## Finding the biaxial strain in the (10-10) plane that gives Ga2TeS (R-3m) the right volume per atom

The aim here is to find the biaxial strain in the (10-10) plane at which the volume per atom of Ga2TeS (R-3m) reaches 20.743 Å³, within 0.020 Å³. Calculations with PBEsol in VASP provide the answer. Because runs can only be performed at -1, -0.5, 0, +0.5 and +1 %, the question comes down to choosing among these settings.

Starting at 0 %, the calculation returns 20.848 Å³.

So far the result is too high. Physics offers a guide here: stretching a crystal usually gives it more volume. Following that hint, the next run uses -0.5 % and yields 20.738 Å³.

With that, the target of 20.743 Å³ is met within the tolerance, and two runs turned out to be enough.